We search for the biaxial strain in the (001) plane that brings the mean nearest-neighbour distance of Cs2KInI6 (Fm-3m) to 3.265 Å within 0.002 Å, using r2SCAN in VASP 6.6.1. The setup permits calculations at -2.4, -1.2, 0, +1.2 and +2.4 % and at no other settings.

We start at −1.2 % and obtain 3.237 Å. The current result is too low, and stretching a crystal usually moves its atoms apart. The search therefore tries +1.2 % next and obtains 3.266 Å. The result lies within the tolerance, which ends the search after two runs. An interpolation between runs puts the exact value of 3.265 Å near +1.12 %.